This section locates the biaxial strain in the (111) plane at which the calculated strain normal to the plane of CsCl (CsCl type) equals -0.572 %, within 0.100 %. All runs use PBEsol in VASP 6.6.1. Calculations are available only at -1.5, -0.75, +0.75 and +1.5 %.

The search begins at -1.5 %, with a result of 1.406 %. The value obtained so far is too high. It is known that a crystal that is stretched in a plane usually gets thinner across it, so the search moves to -0.75 % and obtains 0.652 %. Drawing a straight line through the last two results points to about +0.47 %. The run at +0.75 %, closest to this, gives -0.578 %. This value falls inside the tolerance, which concludes the search.